Search over biaxial strain in the (001) plane for a target density of Sc3InN4 (Pm-3m)

Target: density of Sc3InN4 (Pm-3m) equal to 5.39 g/cm³, within 0.01 g/cm³. The biaxial strain in the (001) plane needed is found from PET-OMat-S calculations in UPET 0.3.1. Calculations can be carried out at -1, 0, +1 and +2 % and at no other settings.

A first run at 0 % gives 5.31 g/cm³. The value so far is too low. Since stretching a crystal usually lowers its density, the next setting was taken on the side this indicates: −1 %, which gave 5.39 g/cm³. This meets the target of 5.39 g/cm³ within the tolerance. No further runs were made.